The search here runs through 14 crystals of space group C2/m that contain copper, looking for a density of states near the Fermi level of 0.771 states/eV per atom within 0.020 states/eV per atom. Each candidate is calculated in turn with PBEsol, using Quantum ESPRESSO 7.5.

As a starting point, here is the volume per atom of each candidate from earlier calculations.

| candidate | volume per atom (Å³) |
|---|---|
| LiCuAgSe2 | 20.90 |
| Al4Cu5Ir | 13.61 |
| Al3Cu | 14.67 |
| Al6CuRu2 | 13.77 |
| Al2Cu3 | 12.49 |
| LiCuAgTe2 | 25.45 |
| LiCuAgS2 | 18.34 |
| Cu5Pt | 12.02 |
| NiCu5 | 11.07 |
| Ni2CuRu2 | 11.86 |
| NiCu2Pt | 12.07 |
| Ni2Cu3 | 10.83 |
| Cu3AuSn4 | 19.33 |
| V2Co3Cu3 | 11.02 |

Previous results offer a hint for crystals of space group C2/m that contain copper: where the volume per atom is larger, the density of states near the Fermi level is mostly lower.

1. The search starts with NiCu2Pt, which gives 0.613 states/eV per atom.
2. To bring the value up, a crystal with a smaller volume per atom is chosen: Ni2Cu3, at 10.83 Å³. It gives 0.783 states/eV per atom.

This is the crystal the search was looking for, found after two runs.